We determine the biaxial strain in the (0001) plane for which the strain normal to the plane of Sc4InN5 (R-3m) comes to −0.419 %, within 0.070 %, by a sequence of calculations with PBE in VASP. At settings other than -1.6, -0.8, +0.8 and +1.6 %, no runs could be done.

At +1.6 %, the first calculation yields −0.735 %. The current result is too low, and a crystal that is stretched in a plane usually gets thinner across it. This fixes the side on which the next setting is chosen. At +0.8 % the calculation gives −0.370 %.

Since this value satisfies the tolerance, the search terminates after two runs. Interpolation between the runs places a value of exactly −0.419 % at about +0.907 %.